## Crystals that contain tellurium: picking a crystal by its bulk modulus

Find one of 11 crystals that contain tellurium whose bulk modulus is 13 GPa, within 2 GPa. You compute the candidates one after another using SevenNet-l3i5 in SevenNet 0.13.0. For each candidate we already know the volume per atom from previous calculations, as the table shows.

| candidate | structure | volume per atom (Å³) |
|---|---|---|
| In2TeO2 | I4/mmm | 17.36 |
| Cu2HgSiTeSeS2 | Cm | 22.84 |
| MoTeO6 | P4mm | 14.29 |
| Zn3Te2Se | P6_3mc | 27.70 |
| Cd4Te3S | Pmm2 | 33.58 |
| Mg2Cd2TeSe3 | Pmm2 | 30.03 |
| TaTeF2 | P4/mmm | 22.88 |
| Mg7Te2Se2S3 | Imm2 | 27.02 |
| ThAsTe | P4/nmm | 27.60 |
| ZnCdHg2Te4 | I-42m | 34.80 |
| GaSbTe3 | Cc | 35.99 |

Earlier results for crystals that contain tellurium show that a larger volume per atom mostly goes with a lower bulk modulus. We use this to choose the next candidate.

For Cd4Te3S, the first candidate, you obtain 37 GPa.

To bring the value down, you take GaSbTe3, with a larger volume per atom (35.99 Å³), and obtain 13 GPa.

The value is close enough to 13 GPa, so this crystal is the answer.